The question is which of 14 crystals of three elements reaches a density of 5.665 g/cm³ within 0.200 g/cm³. Each candidate gets its own r2SCAN calculation in the unnamed code. Each candidate is listed with its mean atomic mass, known beforehand.

| candidate | mean atomic mass (u) |
|---|---|
| AlCuRh2 (P4/mmm) | 74.1 |
| Bi2SeO2 (I4/mmm) | 105.8 |
| NbAlN2 (P-3m1) | 37.0 |
| TiAlRh2 (P4/mmm) | 70.2 |
| TaNbP2 (Imm2) | 84.0 |
| CdHgS2 (P-4m2) | 94.3 |
| Ga2SbAs (Pmc2_1) | 84.0 |
| Co2NiSi6 (P-3m1) | 38.3 |
| CoPtSi (half-Heusler) | 94.0 |
| Li2CuO2 (Immm) | 21.9 |
| YB3O6 (Ibam) | 21.7 |
| Ba4CaO5 (I4/m) | 66.9 |
| Al4GaN5 (R-3m) | 24.8 |
| Ga2CO (R3m) | 41.9 |

In earlier results for crystals of three elements, the mean atomic mass and the density mostly rise together, with a higher mean atomic mass usually meaning a higher density. This guides my choice.

For Li2CuO2, the first candidate, I get 3.752 g/cm³.

To bring the value up I go to a higher mean atomic mass: Ga2CO at 41.9 u gives 5.637 g/cm³.

This crystal meets the target within the tolerance, and I stopped after two runs.